This search asks which of 10 crystals that contain selenium has a minimum direct gap of 2.712 eV, within 0.090 eV. We calculate the minimum direct gap with DD-r2SCANH in VASP 6.6.1, one candidate at a time. We take the crystal structures from relaxations carried out with r2SCAN. The following table gives the known mean atomic mass for all candidates.

```
candidate,structure,mean atomic mass (u)
AlAgSeS,I2_12_12_1,61
SiSe2,C222_1,62
ZnSe,wurtzite,72
SnSe2,C222_1,92
Se2C,C222_1,57
MgCdSe2,R3m,74
MgSe,rock salt,52
Al2Se3,I4_1md,58
TeSeO4,Ima2,45
Zn2BeSeS2,I-4m2,47
```

In earlier results, crystals that contain selenium whose mean atomic mass is higher mostly show a minimum direct gap that is smaller. The choice of candidates relies on this.

The search begins with SnSe2, which gives 2.160 eV. To raise the value, the next candidate is MgCdSe2, with a lower mean atomic mass of 74 u. It gives 2.774 eV. This crystal reaches the target of 2.712 eV within the tolerance, and the search stops.